**Which of the crystals that contain selenium meets the density requirement**

Which of 11 crystals that contain selenium has a density of 3.69 g/cm³, within 0.20 g/cm³? To answer this, the density is calculated with PET-MAD-S 1.6 in UPET for one candidate after another.

The table below lists the mean atomic mass of each candidate, which is already known.

```
candidate,mean atomic mass (u)
ZrSnSe4 (P-4m2),87.6
Rb2Pd3Se4 (Fddd),89.6
Li2Ag2TeSe (P4mm),72.7
Zn3CdTeSeS2 (Cm),72.4
GeSeS (Pc),61.2
NaAuSe (P4/nmm),99.6
Pb4SeS3 (Pm-3m),125.5
Ca4TeSe3 (Pm-3m),65.6
PdAsSe (P2_13),86.8
Mg3ZnSe2S2 (Cmm2),45.0
Mg4Te3Se (P-43m),69.9
```

Among crystals that contain selenium, a higher mean atomic mass has mostly gone together with a higher density in earlier results, and the search uses this to choose the next candidate.

Starting with NaAuSe, the calculated density is 7.54 g/cm³. Since the value is too high, the next choice is Mg3ZnSe2S2, with a lower mean atomic mass of 45.0 u. The result is 3.17 g/cm³. This is too low, so the next candidate has a higher mean atomic mass: GeSeS, whose mean atomic mass is 61.2 u. It gives 3.89 g/cm³. That value is close enough to 3.69 g/cm³, so this crystal is the one sought, found after three runs.